The question here concerns TiN (rock salt): for what strain along [001] under uniaxial stress is its Fermi velocity equal to 7.25 ×10⁵ m/s, within 0.01 ×10⁵ m/s? I address it with PBEsol, as implemented in the unnamed plane-wave code. The available data are limited to the settings -2, -1, 0, +1 and +2 %.

A first calculation at 0 % yields 7.38 ×10⁵ m/s. The value is above the target, and a single run does not show which way to go. A second calculation at +2 % gives 7.25 ×10⁵ m/s. This lies within the tolerance of the target, so I end the search here, after two runs.